To find a band gap of 4.1 eV, within 0.2 eV, among 12 crystals that contain oxygen, we calculate the band gap of single candidates in turn, with PBE+D3(BJ) in VASP 6.6.1. We did not relax the structures with the same method: that step had already been done with PBEsol. For every candidate the mean atomic mass is known beforehand, and we list it below.

| candidate | mean atomic mass (u) |
|---|---|
| Li3SbO4 (I4/mmm) | 25.8 |
| Ag8SO3 (F-43m) | 78.6 |
| Li12Bi4SO11 (Amm2) | 40.3 |
| AlInO3 (C2/m) | 38.0 |
| K5AuI2O2 (Pbam) | 67.8 |
| MgGeO3 (R-3) | 29.0 |
| Ba8Bi4H2O (I4/mmm) | 130.2 |
| Ca5CdO6 (Cm) | 34.1 |
| Ba2SiO4 (Pnma) | 52.4 |
| KAuH2O2 (Pm) | 45.0 |
| SiO2 (P4_12_12) | 20.0 |
| Tl3Cu5O4 (Cm) | 82.9 |

Earlier results for crystals that contain oxygen show that those with a higher mean atomic mass mostly have a smaller band gap. We use this to guide the choice.

We begin with Tl3Cu5O4, for which the calculation gives 0.3 eV. Too low, then, and so the next candidate should have a lower mean atomic mass. We take SiO2 (20.0 u) and find 5.6 eV. By a straight-line estimate, we want a mean atomic mass of about 37.8 u. The remaining candidate closest to this is AlInO3, at 38.0 u, and it gives 2.6 eV. Joining the last two results by a straight line, we expect the target at a mean atomic mass near 29.0 u. The closest remaining candidate is MgGeO3 (29.0 u), which gives 4.0 eV. This value is within the tolerance, so this crystal is the one we wanted.